# Control of the volume per atom of CoRu3 (Imm2) by strain along [010] under uniaxial stress

The aim was to find the strain along [010] under uniaxial stress that brings the volume per atom of CoRu3 (Imm2) to 13.115 Å³, within 0.020 Å³. The calculations used PET-OMat-S in UPET 0.3.1. No setting other than -3, -1.5, 0, +1.5 and +3 % is accessible to the calculations.

A first calculation at -1.5 % yielded 12.932 Å³. So far the result is too low. It is known that stretching a crystal usually gives it more volume. The search therefore moves to +1.5 %. There the value is 13.121 Å³. This lies within the tolerance of the target value. No further runs are needed.